Matching the lattice parameter a of BiSCl (Pnma) to a target value through the pressure

The pressure at which the lattice parameter a of BiSCl (Pnma) reaches 7.7838 Å, within 0.0300 Å, is sought by calculations with PBE+D3 in CP2K 2026.2. No settings other than 0, 1.5, 3 and 6 GPa were considered in the runs.

The search is started at 3 GPa, which gives 7.6859 Å. The result is too low, and pressure usually shortens the lattice parameters. The next setting is therefore 0 GPa, for which 8.0648 Å is obtained. As the target falls between the values obtained at 0 GPa and 3 GPa, 1.5 GPa is chosen next, lying between them. The result is 7.8402 Å. The search ends without a match. Between the adjacent settings 1.5 GPa and 3 GPa the target of 7.7838 Å is crossed, but both results are outside the tolerance. The nearest is 1.5 GPa with 7.8402 Å, and interpolation suggests about 2.0 GPa.